The aim is to find a crystal among 10 films that contain zinc whose density of states near the Fermi level is 1.07 states/eV per atom, accurate to 0.03 states/eV per atom. Candidates are run one at a time with PBEsol in GPAW 26.7.0.

Earlier calculations give the following mean nearest-neighbour distances for the candidates.

| candidate | crystal structure | film | mean nearest-neighbour distance (Å) |
|---|---|---|---|
| Li4Zn3Cd(111) | – | 14 Å, Cd at the surface | 2.6056 |
| ZnSnTeC(11-20) | R3m | 5.6 Å | 2.1164 |
| ZnAlGa2Co4(110) | – | 8 Å, Zn at the surface | 2.4219 |
| MnZn2Au(110) | P4/mmm | 5.9 Å | 2.6320 |
| TiZn3(111) | Cu3Au type | 17.8 Å | 2.6751 |
| V2ZnAl(110) | P4/mmm | 7.3 Å | 2.5408 |
| MgMn2ZnGe2(100) | – | 8 Å, Zn at the surface | 2.5147 |
| Ti6Zn2HgSn3(110) | – | 7 Å, Zn at the surface | 2.7866 |
| Zr4Zn2AuPd(110) | – | 10 Å, Au at the surface | 2.8283 |
| Ti2ZnSi(110) | Pmmm | 6.7 Å | 2.6725 |

The choice is guided by earlier results for films that contain zinc, in which candidates with a larger mean nearest-neighbour distance mostly have a higher density of states near the Fermi level.

1. Starting with ZnSnTeC(11-20), the result is 0.24 states/eV per atom.
2. Too low, then, so we look for a larger mean nearest-neighbour distance and pick TiZn3(111) (2.6751 Å). The result is 0.76 states/eV per atom.
3. The value falls short of the target, which points to a larger mean nearest-neighbour distance. The next candidate is Zr4Zn2AuPd(110), with 2.8283 Å, giving 1.08 states/eV per atom.

This is the crystal we were looking for, so the search ends here.